This search determines the strain along [11-20] under uniaxial stress that brings the volume per atom of Cu2AuI3 (P3m1) to 27.913 Å³ (tolerance 0.020 Å³). Each run is a PBEsol calculation in VASP 6.6.1. Runs are available only at -2.4, -1.2, 0, +1.2 and +2.4 %.

At 0 %, the starting point, the result is 28.118 Å³.

Because stretching a crystal usually gives it more volume, a value that is too high calls for a move toward -2.4 %. That run gives 27.916 Å³. This is within the tolerance, and the search ends.